# Matching a formation energy specification within crystals that contain barium

To find which of 11 crystals that contain barium reaches a formation energy of -0.461 eV/atom (within 0.100 eV/atom), candidates were run one by one with PBEsol in VASP 6.6.1. Known values of the volume per atom, from earlier calculations, are as follows.

```
candidate   structure  volume per atom (Å³)
BaIn2            Imma                31.129
BaAlPb          P-6m2                32.483
BaAlSi          P-6m2                26.869
BaSrBrN           R3m                26.184
BaAlPO3F2       P-62c                14.197
Ba2InSbO6      P4/mmm                14.351
BaSrNiAsO6     P4/nmm                11.544
KBa2Nb3O9       P-3m1                13.229
BaCaTa2O6      P4/mmm                13.082
Ba2FeTe3          P-6                47.619
Ba2TaBiS6       Fm-3m                26.028
```

Within crystals that contain barium, the volume per atom and the formation energy have tended to rise together: those with a larger volume per atom mostly have a higher formation energy. This informs the choice. The first candidate is BaSrBrN, and its formation energy comes out as -1.364 eV/atom. The value is below target. A larger volume per atom should help, so BaAlPb (volume per atom 32.483 Å³) was run next and gives -0.345 eV/atom. Linear estimate from the last two results: a volume per atom of about 31.766 Å³. The closest candidate left is BaIn2, at 31.129 Å³, which yields -0.545 eV/atom. This is the crystal the search was looking for, so it ends here.